Selecting among films with (100) faces that contain selenium by electron affinity

The aim is to find, among 14 films with (100) faces that contain selenium, a crystal whose electron affinity comes to 2.72 eV within 0.07 eV. The electron affinity of one candidate at a time is calculated with HSE06@PBE in GPAW. The calculations start from crystal structures that had previously been relaxed with PBEsol. Earlier calculations supply the band gap of the candidates, and the table below gathers these values.

| candidate | crystal structure | film | band gap (eV) |
|---|---|---|---|
| Zn6Te5Se(100) | C2 | 12.7 Å | 2.449 |
| ZnCd2SeS2(100) | I-4m2 | 6.1 Å | 2.457 |
| Ag2Se(100) | Cmcm | 9.2 Å | 2.117 |
| LiBiTeSe(100) | Pmn2_1 | 4.4 Å | 1.806 |
| Pb6TeSe2S3(100) | C2/m | 19.2 Å | 0.613 |
| Pb5TeSe4(100) | C2/m | 18.9 Å | 0.927 |
| ZnTl2GeSe4(100) | I-42m | 4.0 Å | 1.450 |
| Cd2HgSe2S(100) | Imm2 | 6.4 Å | 1.996 |
| ZrSe2(100) | Pca2_1 | 10.0 Å | 1.649 |
| Hf5Se2O8(100) | – | 12 Å, Se at the surface | 1.303 |
| Zn2TeSe(100) | Pmn2_1 | 4.1 Å | 3.623 |
| Zn5Te2Se3(100) | Imm2 | 4.1 Å | 3.320 |
| In2SeS(100) | Pmn2_1 | 6.0 Å | 1.283 |
| Hf2SeO3(100) | – | 10 Å, Se at the surface | 1.734 |

In earlier results for films with (100) faces that contain selenium, a smaller electron affinity mostly appears together with a larger band gap, and the search used this relation to decide which candidates to calculate. A first calculation, for Cd2HgSe2S(100), returns 4.12 eV. To bring the value down, the search turns to Zn2TeSe(100), which has a larger band gap of 3.623 eV. Its result is 2.74 eV. With this the search ended, since this crystal meets the target of 2.72 eV, after two runs in total.